We look for the strain along [0001] under uniaxial stress that brings the uniaxial stress of AlGaAsN (P3m1) to 2.35 GPa within 0.30 GPa, calculating with PBE in VASP 6.6.1. We can perform runs at -1.5, -0.75, +0.75 and +1.5 %, but at no other settings.

Run 1 is made at −1.5 %. It gives −2.76 GPa. Because more stretching needs more tensile stress, a result that is too low tells us which side to search next. The protocol takes +0.75 % and obtains 1.28 GPa. Assuming a straight-line dependence through the last two runs, the target would be met at about +1.35 %. At +1.5 %, the nearest available setting, the result is 2.47 GPa. This value satisfies the tolerance, so the protocol stops at this point.